The task: find one of 9 crystals of space group Cm whose formation energy is -0.450 eV/atom, within 0.050 eV/atom. We calculate candidates one by one with MACE-MPA-0 in MACE 0.3.16.

Here is the volume per atom of each candidate, as known from earlier calculations.

| candidate | volume per atom (Å³) |
|---|---|
| LuAlO3 | 11.958 |
| TiNb2MoC2 | 13.278 |
| Al3Sb3As4P2 | 24.537 |
| Cd4HgTe3S2 | 32.279 |
| InB5N6 | 8.176 |
| Mg2GeSe2O2 | 21.122 |
| Ni3Sn2Sb2 | 18.581 |
| TaW2Si5Ge | 14.061 |
| Ge2Sn2Te3Se | 29.678 |

We draw on earlier results for crystals of space group Cm. In these, a larger volume per atom mostly means a higher formation energy. That steers the choice.

TaW2Si5Ge goes first. It gives -0.301 eV/atom. The result lies above the target. The next candidate needs a smaller volume per atom. We take TiNb2MoC2 (13.278 Å³) and get -0.477 eV/atom. This crystal meets the target. No further calculation is needed.